We look for the biaxial strain in the (001) plane that brings the volume per atom of Sr2TiSnO6 (I4/m) to 12.6 Å³, to within 0.1 Å³, with PBE calculations run in VASP. You can run the calculation at -2.4, -1.2, 0, +1.2 and +2.4 %, but at no other setting.

The first run, at 0 %, gives 13.0 Å³. The value so far is too high. Since stretching a crystal usually gives it more volume, the next setting is -1.2 %, which gives 12.8 Å³.

A straight line through the last two results points to roughly -2.4 %. We take -2.4 %, the nearest setting available, and get 12.6 Å³. The result is close enough to 12.6 Å³, and the search ends here.